The question considered here is the share of Te replaced by Se at which BeTe (zinc blende) attains a mean nearest-neighbour distance of 2.33 Å, with a tolerance of 0.01 Å. Calculations with PET-MAD-S 1.6+D3(BJ), carried out in UPET 0.3.1, are used to answer it. Calculations are available only at 0, 25, 50, 75 and 100 %.

A first calculation at 100 % yields 2.22 Å. A value that is too low at the very edge of the range leaves only one direction open. Accordingly, 75 % is tried next, with a result of 2.26 Å. A straight line through the two most recent results suggests the target near 31 %. The closest available setting is at 25 %, and there the value is 2.33 Å. This lies within the tolerance, and no further runs are required.

All runs are listed in the following table in the order of their execution.

```
share replaced (%)  mean nearest-neighbour distance (Å)
100                                                2.22
75                                                 2.26
25                                                 2.33
```